Which pressure brings the minimum optical phonon frequency of AlRu2Mo (Heusler) to 150 cm⁻¹ within 1 cm⁻¹? Runs with PBEsol in VASP 6.6.1 answer this. The search is limited to 0, 3, 6 and 9 GPa. Runs at other settings are not possible.

First run: 3 GPa, giving 157 cm⁻¹. The result is above the target. A single run cannot tell the direction, so the next one is at 0 GPa. It gives 150 cm⁻¹. This is within the tolerance, so the search ends.